# Matching a wanted volume per atom within crystals of space group I-4 that contain selenium

Which of 8 crystals of space group I-4 that contain selenium has a volume per atom of 22.426 Å³, within 0.200 Å³? Candidates are calculated one at a time, using PET-OMat-S in UPET. For every candidate, the mean atomic mass is already known:

```
candidate,mean atomic mass (u)
VGaCu2Se4,70.46
Ga4Si2SeS,55.76
LiCdAgSiSe4,71.40
CuAgHgGeSe4,95.06
Au2GePbSe4,123.71
LiLaW2Se8,95.44
ZnCu2PbSe4,89.44
ZrZnCuAgSe4,80.49
```

Earlier results cover crystals of space group I-4 that contain selenium. In these, the volume per atom is mostly larger where the mean atomic mass is higher. The search uses this as a guide.

The opening candidate, ZnCu2PbSe4, yields 24.607 Å³. That is too high. The next candidate has a lower mean atomic mass: VGaCu2Se4, at 70.46 u. It gives 22.490 Å³. VGaCu2Se4 gives 22.490 Å³. This meets the target, after two runs.